Matching a prescribed longitudinal speed of sound within crystals of space group R3

Among 17 crystals of space group R3, one with a longitudinal speed of sound of 8.7 km/s within 0.2 km/s is sought. Candidates are calculated one after another using PET-MAD-S 1.6 in UPET 0.3.1.

The table below lists the volume per atom of each candidate, taken from earlier calculations.

```
candidate    volume per atom (Å³)
Si3Pb3N8                   12.951
Si3Ge3N8                   10.357
Pd4Sb4Te3Se                23.559
Ge3Sn3N8                   13.186
Al2GaInSe6                 21.991
Al3GaPd4                   14.489
Ga2BN3                      9.348
Mg3Zn3Se2S4                22.243
K6NbVSe8                   31.879
NaLiVBiO6                  11.848
AlGaIn2S6                  19.834
Al3Pd4Sn                   15.406
Li3SI                      21.235
Ag3SCl                     21.899
Zr3Ge3N8                   12.574
GePb6C5                    20.889
Li2ZrWO6                   10.667
```

For crystals of space group R3, previous results show a lower longitudinal speed of sound in most cases where the volume per atom is larger. This relation directs the search.

1. The first candidate is AlGaIn2S6, with a longitudinal speed of sound of 5.3 km/s.
2. As the result falls short of the target, the next candidate has a smaller volume per atom. This is Ga2BN3, at 9.348 Å³, which gives 8.6 km/s.

With its result inside the tolerance, this crystal is the one sought, and no further candidates are examined.